### Screening crystals that contain yttrium for a target minimum direct gap

Which of 10 crystals that contain yttrium has a minimum direct gap of 4.89 eV, within 0.10 eV? We calculated the minimum direct gap with LDA in VASP, one candidate at a time. The structures entering these calculations had been optimized with r2SCAN.

Below, each candidate is listed together with its known mean atomic mass.

```
candidate           mean atomic mass (u)
LaYSc2O6 (P4/mmm)                   41.4
YScInN3 (Imm2)                      48.5
YNbO4 (P-4m2)                       41.0
LaYIn2O6 (P4/mmm)                   55.3
YGa4N5 (C2/m)                       43.8
YScTa2O8 (P2)                       52.0
LaYAl2O6 (P4/mmm)                   37.8
LuYIn2O6 (Imm2)                     59.0
Y2Si2O7 (P2_1/c)                    31.5
Ba4Y2ScInSe10 (Cm)                  93.1
```

Among crystals that contain yttrium, a higher mean atomic mass has mostly been found together with a smaller minimum direct gap in earlier results, and the selection of candidates was guided accordingly. The search started with LuYIn2O6, whose minimum direct gap comes out as 2.10 eV. To raise the result, we selected a crystal with a lower mean atomic mass: Y2Si2O7, at 31.5 u. Its calculation yields 4.86 eV. As this value matches the target within the tolerance, the search ends with this crystal, after two runs in total.